Among 15 films that contain antimony, which one reaches a work function of 4.802 eV, to within 0.040 eV? Candidates are calculated one by one with PBEsol in VASP. Below, the candidates are listed with their mean nearest-neighbour distance, taken from earlier calculations.

```
candidate       crystal structure                   film  mean nearest-neighbour distance (Å)
GaSbP6(11-20)                 R3m                 10.9 Å                                 2.29
In3SbP2(100)                    –  8 Å, P at the surface                                 2.88
PdSb(11-20)             NiAs type                  8.2 Å                                 2.65
In2BSb3(100)                 Imm2                  6.3 Å                                 2.46
NiSnSb2(11-20)                R3m                  6.3 Å                                 2.59
BiSb(001)                    P2/c                  6.4 Å                                 2.91
InSb(100)                   I-4m2                  5.8 Å                                 3.05
MgAgSb(110)          half-Heusler                  4.6 Å                                 2.69
SnSb(100)                   I-4m2                 14.9 Å                                 3.02
BiSb3(11-20)                  R3m                  4.4 Å                                 2.91
CeAuSb2(100)               P4/nmm                  4.4 Å                                 2.83
Ga2SbAs(11-20)                R3m                  6.3 Å                                 2.50
In2BiSb(010)               P2_1/m                  7.2 Å                                 3.11
Ba2BiSb2(001)                Immm                  5.0 Å                                 3.31
YSb(001)                rock salt                 12.2 Å                                 3.02
```

For films that contain antimony, earlier results suggest that a larger mean nearest-neighbour distance mostly goes with a smaller work function, and the choice of candidates follows this.

First candidate: YSb(001), with a work function of 4.201 eV. The result is below the target. I turn to a crystal with a smaller mean nearest-neighbour distance, CeAuSb2(100) (2.83 Å), which gives 4.089 eV. Against the tendency, CeAuSb2(100) moved the value away from the target. Mean nearest-neighbour distance is clearly not all that counts. I continue. Since the value is too low, a smaller mean nearest-neighbour distance is needed. Ga2SbAs(11-20) has 2.50 Å and gives 4.782 eV. That matches the target of 4.802 eV, and the search stops after three runs.